This section identifies which of 13 crystals of space group C2/m has a mean nearest-neighbour distance of 2.7764 Å, within 0.0300 Å. We calculated candidates one by one with PBEsol in SIESTA. The table gives the mean atomic mass, known beforehand for all candidates.

| candidate | mean atomic mass (u) |
|---|---|
| TiTa2Al9 | 54 |
| Ta4MoC5 | 88 |
| Sc2O3 | 28 |
| Au2PdPt12 | 189 |
| ScInCu2O4 | 44 |
| Na2CoSiO4 | 25 |
| LaGaAu2O4 | 83 |
| TiNb2Al9 | 40 |
| TiMo2SnTe8 | 115 |
| Hf2TiN3 | 74 |
| In3Cu2 | 94 |
| LaAlAu2O4 | 78 |
| LaInAu2O4 | 89 |

We guided the choice by a trend seen in earlier results for crystals of space group C2/m. Those with a higher mean atomic mass mostly show a larger mean nearest-neighbour distance.

For Ta4MoC5, the first candidate, the mean nearest-neighbour distance is 2.1829 Å.

To raise the result, we chose TiMo2SnTe8, whose mean atomic mass is higher (115 u). This gives 2.7536 Å.

This is the crystal that was sought.